**Screening crystals that contain sulfur by minimum direct gap**

Which of 12 crystals that contain sulfur has a minimum direct gap of 0.702 eV, within 0.030 eV? We calculate the minimum direct gap for one candidate at a time, using RPBE+D3 in VASP. Before these calculations, the structures had been relaxed with a different method, PBE+D3(BJ). The following table lists the mean atomic mass of the candidates, which is already known.

| candidate | mean atomic mass (u) |
|---|---|
| In2SeS (R3m) | 85.17 |
| Sn2SeS3 (P-3m1) | 68.76 |
| SnSeS (C2/m) | 76.58 |
| SnSeS (P3m1) | 76.58 |
| Bi2Te2S (R3m) | 141.04 |
| Sn2Se3S (P-3m1) | 84.40 |
| Al6TeSe2S3 (Cm) | 45.30 |
| In6TeSe2S3 (Cm) | 89.22 |
| Ga6TeSe2S3 (Cm) | 66.67 |
| Ga2In2Se3S (P3m1) | 79.76 |
| Ga2SeS (P3m1) | 62.62 |
| Ga6In2Se5S3 (P3m1) | 71.19 |

Among crystals that contain sulfur, a higher mean atomic mass mostly goes with a smaller minimum direct gap. This is known from earlier results. It guided my choice.

1. For SnSeS (P3m1), the first candidate, we get 1.370 eV.
2. The result is above the target. The next candidate should have a higher mean atomic mass. We choose Bi2Te2S, at 141.04 u. It gives 0.627 eV.
3. That value is too low. We move to a lower mean atomic mass and take In6TeSe2S3, whose mean atomic mass is 89.22 u. The result is 0.519 eV.
4. In6TeSe2S3 did not behave as expected. Its result is further from the target. This shows that mean atomic mass is not the only factor. We keep searching. Since the result is too low, we look for a lower mean atomic mass. Ga2In2Se3S has 79.76 u. Its result is 0.706 eV.

That matches the target of 0.702 eV within the tolerance. The search ends with this crystal.